The lattice parameter c of Hf3Si2 (P4/mbm) should come to 3.6693 Å (tolerance 0.0010 Å). The share of Hf replaced by Nb is varied, and each setting is calculated with SevenNet-0 in SevenNet. The available settings are 0, 2.78, 4.17 and 8.33 %, and no others can be run.

The first setting tried is 8.33 %, which gives 3.6550 Å. Too low on the first run, which already used an extreme setting. The remaining choices all lie on one side. Trying 4.17 %: 3.6664 Å. The last two runs, joined by a straight line, put the target near 3.1 %. Next is 2.78 %, the nearest available, with 3.6692 Å. Close enough to 3.6693 Å. Stopped after three runs.